Target: a density of 9.404 g/cm³ for Co5Pd (P-3m1), within 0.004 g/cm³. Parameter: strain along [1-100] under uniaxial stress. Method: MACE-MPA-0 in MACE. Settings other than -2.4, -1.6, -0.8 and 0 % cannot be run.

A first calculation at −2.4 % yields 9.488 g/cm³. The last value is too high. Because stretching a crystal usually lowers its density, the search moves to −1.6 %. The result there is 9.461 g/cm³. A straight line through the last two runs reaches the target at about +0.09 %. The nearest available setting is 0 %, which gives 9.402 g/cm³. This is within the tolerance, and the search ends.

A complete list of the runs, in order of execution, follows.

| strain (%) | density (g/cm³) |
|---|---|
| −2.4 | 9.488 |
| −1.6 | 9.461 |
| 0 | 9.402 |